Tuning the volume per atom of MgZnO2 (R3m) by biaxial strain in the (0001) plane

Problem: find the biaxial strain in the (0001) plane for which the volume per atom of MgZnO2 (R3m) equals 12.281 Å³ within a tolerance of 0.010 Å³. Calculations use PBE in VASP 6.6.1. Consider only 0, +0.5, +1 and +1.5 %, since runs at any other setting are not possible here.

A first calculation at +1 % gives 12.441 Å³. With the value too high, the next setting is chosen on the side indicated by the fact that stretching a crystal usually gives it more volume. This is 0 %, and the result is 12.279 Å³. Since this agrees with the target 12.281 Å³ within the tolerance, the search stops here.